# Finding a crystal with a chosen energy above the bulk among sheets that contain chromium

Target: an energy above the bulk of 0.395 J/m², within 0.008 J/m². Candidates: 10 sheets that contain chromium. I calculate them one by one with rev-vdW-DF2, in VASP. Each candidate's mean nearest-neighbour distance, taken from earlier calculations, is shown below.

```
candidate           form  mean nearest-neighbour distance (Å)
CrSiTe3     single layer                                 2.54
CrTeSe          2 layers                                 2.54
CrSbS3          2 layers                                 2.41
CrPSe4          2 layers                                 2.29
CrPt3Se8        2 layers                                 2.52
NbCrSe2S2   single layer                                 2.43
VCrCl6          2 layers                                 2.35
Cr3CoS4Br4  single layer                                 2.37
CrCuTe2         2 layers                                 2.63
Cr2TeSe         2 layers                                 2.47
```

For sheets that contain chromium, I know from earlier results that the energy above the bulk is mostly higher when the mean nearest-neighbour distance is larger. I pick candidates accordingly.

Starting with Cr3CoS4Br4: 0.260 J/m². That is below the target. Next is CrPt3Se8, with a larger mean nearest-neighbour distance of 2.52 Å. Result: 0.516 J/m². That is above the target. Next is CrSbS3, with a smaller mean nearest-neighbour distance of 2.41 Å. Result: 0.332 J/m². Too low a result was obtained, and the next candidate, Cr2TeSe, was picked for its larger mean nearest-neighbour distance of 2.47 Å. Its result is 0.399 J/m². That is the crystal sought. I needed four runs to find it.